Biaxial strain in the (0001) plane as a handle on the density of NbTeSe (P3m1)

Here's the question: at which biaxial strain in the (0001) plane does the density of NbTeSe (P3m1) reach 7.401 g/cm³, to within 0.020 g/cm³? We answer it with PBE+D3(BJ) calculations in GPAW. The runs available to us cover -3.6, -2.4, -1.2 and 0 %, and nothing in between.

Starting with -3.6 %, the result is 7.582 g/cm³.

We are too high at this point. The physics helps here: stretching a crystal usually lowers its density. So we move to -1.2 %, and that gives 7.404 g/cm³.

Here the result is inside the tolerance, and the search is done after two runs.